Our aim was to locate the biaxial strain in the (001) plane at which Be12Co (I4/mmm) has a volume per atom of 7.74 Å³, allowing a deviation of 0.01 Å³, and we did this through a series of PBEsol calculations in VASP. The calculations could only be carried out at -1.5, -1, -0.5 and 0 %, so the answer has to be read from these settings.

At 0 %, the first calculation returned 7.95 Å³. The value obtained so far was too high, and since stretching a crystal usually gives it more volume, the search moved to -1 %, which gave 7.81 Å³. Drawing a straight line through the two most recent results puts the target near -1.50 %. We therefore chose -1.5 %, which is as close as the settings allow, and found 7.74 Å³. The result matches the target of 7.74 Å³ within the tolerance, and with three runs made the search was finished.